Looking through crystals that contain aluminium for the target band gap

We search 12 crystals that contain aluminium for one with a band gap of 3.8 eV, give or take 0.1 eV, running HLE17 in VASP for one candidate at a time. The structures come from an earlier relaxation with r2SCAN, a different method from the one used here. Known beforehand for all candidates, the mean atomic mass is:

```
candidate                  mean atomic mass (u)
Al3GaInAs5 (R3m)                             64
Al2GaAs2P (I-4m2)                            51
Al3Ga2As4P (Imm2)                            55
Al4GaN5 (R-3m)                               25
AlN (P4_2/mnm)                               20
Al3In2As4P (Imm2)                            64
LaAlS3 (cubic perovskite)                    52
LaAlO3 (cubic perovskite)                    43
Al4Ag3AuO8 (Imm2)                            47
AlIn2As2P (Cm)                               73
AlGa2SbAs2 (P3m1)                            73
AlGa2In2P5 (R3m)                             55
```

For crystals that contain aluminium, earlier results link a higher mean atomic mass to a smaller band gap in most cases. That guides which candidate comes next. Starting candidate AlIn2As2P. Result: 0.9 eV. Too low. We pick LaAlO3 with a lower mean atomic mass of 43 u and obtain 2.5 eV. The result lies below the target. Next is Al4GaN5, whose mean atomic mass is lower (25 u), and it yields 3.8 eV. That matches 3.8 eV, and the search ends with this crystal after three runs.